An ionisation energy of 5.16 eV, within 0.10 eV, is sought among 15 films with (11-20) faces. Candidates are calculated one after another with LDA in GPAW.

The band gap of every candidate is known from earlier calculations. It is listed in the following table.

| candidate | crystal structure | film | band gap (eV) |
|---|---|---|---|
| ZnCdPF(11-20) | P-6m2 | 8.1 Å | 0.9 |
| BP(11-20) | wurtzite | 9.5 Å | 1.1 |
| Si2Ge2SnC(11-20) | P3m1 | 3.8 Å | 0.6 |
| ZnCdO2(11-20) | R3m | 6.6 Å | 0.9 |
| In2SiS(11-20) | R3m | 8.5 Å | 0.3 |
| AlAs(11-20) | wurtzite | 18.0 Å | 1.4 |
| Si(11-20) | P6_3/mmc | 5.7 Å, H-capped | 2.0 |
| Al2SbAs(11-20) | R3m | 10.4 Å | 0.5 |
| SrHfN2(11-20) | R-3m | 6.6 Å | 0.9 |
| GaInBiAs(11-20) | P3m1 | 6.5 Å | 0.4 |
| KScO2(11-20) | R-3m | 4.8 Å | 2.3 |
| Si2Ge5C(11-20) | P3m1 | 9.4 Å | 0.2 |
| Zn2CdSe3(11-20) | P3m1 | 8.1 Å | 1.6 |
| NaYF4(11-20) | R-3m | 3.8 Å | 6.5 |
| Mg2SeS(11-20) | R3m | 14.2 Å | 2.8 |

Earlier results for films with (11-20) faces suggest a rule. A larger band gap mostly comes with a higher ionisation energy. Candidates were chosen with this in mind.

GaInBiAs(11-20) is calculated first. Its ionisation energy comes out as 4.93 eV. The value is too low. The search moves to a larger band gap. Si2Ge2SnC(11-20), with 0.6 eV, gives 5.11 eV. The crystal meets the condition. The search took two runs.